Problem: which of 13 crystals that contain nitrogen has a band gap of 3.001 eV, within 0.100 eV? We calculate the band gap one candidate at a time, with PBE+D3(BJ) in VASP. The geometries used here come from an earlier relaxation with PBEsol. We already have the mean atomic mass for each crystal. It is shown in the table.

| candidate | structure | mean atomic mass (u) |
|---|---|---|
| CaLi4N2 | I4_1/amd | 13.69 |
| Al2GaInN4 | P1 | 36.82 |
| Al4N3F3 | C2 | 20.69 |
| CdGeN2 | P3m1 | 53.26 |
| MgSnN2 | R3m | 42.76 |
| LiH2N | Fddd | 5.74 |
| AlIn3N4 | Cm | 53.43 |
| AlGaIn2N4 | Cm | 47.80 |
| AlGa4As4N | I-4m2 | 61.96 |
| Mg2SiSnN4 | I-4 | 31.43 |
| Al2B2P3N | Pm | 22.81 |
| GaIn3SbN3 | Pmm2 | 72.25 |
| AlBPN | Pmc2_1 | 20.69 |

Earlier results for crystals that contain nitrogen show a trend. Those with a higher mean atomic mass mostly have a smaller band gap. We use this to guide the choice.

The search begins with GaIn3SbN3, which gives 0.000 eV. We are below the target. We therefore move to a lower mean atomic mass. The candidate Al4N3F3 has 20.69 u and gives 3.028 eV. The result for Al4N3F3, 3.028 eV, meets the target of 3.001 eV. The search took two runs.